We want the pressure at which CrWP2Cl2 (P-6m2) has a density of 6.265 g/cm³. A deviation of up to 0.008 g/cm³ is acceptable. The calculations use rev-vdW-DF2 in VASP. Runs are available only at 0, 0.5, 1 and 1.5 GPa.

The search starts at 1 GPa, which gives 6.374 g/cm³. So far the value is too high. We know that pressure raises the density. The search therefore moves to 0.5 GPa. The result is 6.324 g/cm³. Draw a straight line through the last two results. It meets the target near −0.09 GPa. We run the nearest setting, 0 GPa, and get 6.269 g/cm³. That result is close enough to the target of 6.265 g/cm³. The search stops here.